### Screening crystals that contain scandium by formation energy

Calculations with r2SCAN in VASP 6.6.1 are used to find which of 13 crystals that contain scandium reaches a formation energy of -0.51 eV/atom, within 0.10 eV/atom. We go through the candidates one by one. For every candidate, the mean nearest-neighbour distance is already known from earlier calculations. Here they are.

| candidate | structure | mean nearest-neighbour distance (Å) |
|---|---|---|
| YSc2In2N5 | Cmmm | 2.2861 |
| LuYSc2Ta4O16 | C2 | 1.9540 |
| ScVPb2O6 | P4/mmm | 2.0871 |
| Sc3Al3Ga5BN12 | P31m | 1.8753 |
| YScAl2N4 | Pmmm | 2.1844 |
| YScInN3 | C2/m | 2.2888 |
| ScFeCo | Imma | 2.5755 |
| ScInBiN3 | I4mm | 2.2530 |
| Sc2CdS4 | I-4 | 2.4638 |
| Sc3InO6 | Pm | 2.0633 |
| Ba2ScRuO6 | Fm-3m | 2.1640 |
| ScTaGe2O6 | Amm2 | 1.9173 |
| ScP2 | P6/mmm | 2.5341 |

In earlier results for crystals that contain scandium, crystals with a larger mean nearest-neighbour distance mostly show a higher formation energy. The choice of candidate follows this trend.

Our first calculation is for ScFeCo. The formation energy is -0.29 eV/atom.

That is too high, so next we pick a crystal with a smaller mean nearest-neighbour distance: ScP2, at 2.5341 Å. It gives -0.52 eV/atom.

This is within the tolerance of the target, so this crystal is the one we were looking for.